Which of 12 crystals of two elements has a shear modulus of 219.36 GPa, to within 8.00 GPa? To answer this, the shear modulus is calculated candidate by candidate with LDA, using SIESTA. The following table lists the mean nearest-neighbour distance of each candidate, as known from earlier calculations.

```
candidate    structure  mean nearest-neighbour distance (Å)
BN            wurtzite                                1.554
TaW               Cmmm                                2.740
ZnSe       zinc blende                                2.435
NiRu            P4/mmm                                2.541
LiAu         CsCl type                                2.618
NbC          rock salt                                2.217
HfO2            rutile                                2.059
SnO             P4/nmm                                2.231
WTe2               R3m                                2.716
CdSe         NiAs type                                2.815
SiO2            rutile                                1.760
ZnRh         CsCl type                                2.551
```

In earlier results for crystals of two elements, those with a larger mean nearest-neighbour distance have mostly shown a lower shear modulus, and the selection of candidates relies on this. The search starts with WTe2, whose shear modulus is calculated to be 36.64 GPa. To raise the value toward the target, a crystal with a smaller mean nearest-neighbour distance is chosen next: HfO2, at 2.059 Å, which gives 109.22 GPa. This is too low, so the next candidate should have a smaller mean nearest-neighbour distance. We choose SiO2, whose mean nearest-neighbour distance is 1.760 Å, and obtain 214.02 GPa. Since the value falls inside the tolerance, the search ends here with this crystal as the one sought.